Our goal is a crystal with an electron affinity of 2.68 eV, within 0.09 eV, chosen from 10 single layers. The calculations use HSE03 in VASP, and we run them for one candidate at a time. These calculations did not relax the structures themselves. The structures had already been relaxed with PBE. Earlier calculations give us the band gap of every candidate. These values are collected in the following table.

```
candidate  band gap (eV)
Mo3Se2S4            1.89
Ge2SeS              1.74
ZrTiPtS6            1.53
Ge2TeSe             1.22
ZnO                 1.95
SnSe2               1.26
CrSBr               1.56
MoTe2               1.38
ZrTiSnS6            1.14
HfO2                6.24
```

Earlier calculations on single layers show a trend that guides our choice: crystals of this kind with a larger band gap mostly have a smaller electron affinity.

The first candidate is SnSe2. Its electron affinity comes out as 5.22 eV.

To bring the value down, a crystal with a larger band gap is needed. HfO2, with a band gap of 6.24 eV, gives 2.62 eV.

This lies close enough to 2.68 eV, so the search ends with this crystal after two runs.